# The band gap across crystals of space group I-4: looking for a given value

The goal is to find which of 10 crystals of space group I-4 has a band gap of 2.1 eV, within 0.2 eV. The band gap is calculated with GLLB-SC in GPAW, one candidate at a time. The atomic positions and cells were relaxed with LDA beforehand.

The mean atomic mass is already known for every candidate. It is listed in the table below.

| candidate | mean atomic mass (u) |
|---|---|
| ZrSi5N8 | 24.6 |
| ZrHf2TiO8 | 52.0 |
| Si5GeN8 | 23.2 |
| BaCaHfTiO6 | 50.0 |
| HfSi5N8 | 30.8 |
| ZnIn2Te4 | 115.1 |
| ZnAg2GeS4 | 60.2 |
| Zr2HfTiO8 | 44.7 |
| TiSi5N8 | 21.5 |
| YInAg2Te4 | 116.2 |

We use a trend to guide the search. For crystals of space group I-4, earlier results link a higher mean atomic mass to a smaller band gap in most cases.

First, ZrHf2TiO8 is calculated. The result is 5.8 eV. This result is too high. So the next candidate should have a higher mean atomic mass. I chose YInAg2Te4, with a mean atomic mass of 116.2 u. It gives 2.2 eV. The target of 2.1 eV is met within the tolerance. The search over crystals took two runs.